Which of 12 crystals that contain bismuth reaches a mean nearest-neighbour distance of 2.996 Å, within 0.050 Å? PET-OMAD-S calculations in UPET 0.3.1 test one candidate at a time.

The mean atomic mass of each candidate is already known:

| candidate | structure | mean atomic mass (u) |
|---|---|---|
| AlBiO3 | R3c | 56.8 |
| AuBiS2 | P-6m2 | 117.5 |
| ZnBi | Pbca | 137.2 |
| Cu3Au3Sn5Bi | P3m1 | 132.0 |
| Rb3Bi | Fm-3m | 116.3 |
| Bi3Sb | Pm | 187.2 |
| NaYBi | I4/mmm | 107.0 |
| BiAs | R3m | 142.0 |
| TaNb3BiAsP2 | Pm | 100.7 |
| Pb2Bi | P6_3/mmc | 207.8 |
| CsRbAgBiBr6 | P4mm | 101.5 |
| Li7BiO6 | R3 | 25.3 |

The choice is guided by earlier results for crystals that contain bismuth: a higher mean atomic mass has mostly come with a larger mean nearest-neighbour distance. Starting with NaYBi, the calculated mean nearest-neighbour distance is 3.200 Å. This is too high. The next candidate should have a lower mean atomic mass. TaNb3BiAsP2, at 100.7 u, gives 2.572 Å. Since the result falls short of the target, the next candidate is chosen with a higher mean atomic mass. This is CsRbAgBiBr6, with a mean atomic mass of 101.5 u, and its calculation yields 2.958 Å. This crystal fits the target, so the search stops here.